Target work function for Lu (hcp): search over thickness of a film with (0001) faces

The question for Lu (hcp) is which thickness of a film with (0001) faces gives a work function of 3.465 eV within 0.003 eV. Runs with r2SCAN in VASP 6.6.1 settle it. The crystal structures had been relaxed with PBE before these calculations. We can run the calculation at 5.5, 10.9, 16.4 and 21.9 Å, but not at any other setting.

Starting from 10.9 Å, the calculation returns 3.449 eV. The first value is too low, and one point gives no direction. The run at 16.4 Å returns 3.466 eV. The result is close enough to 3.465 eV, and no further runs are needed.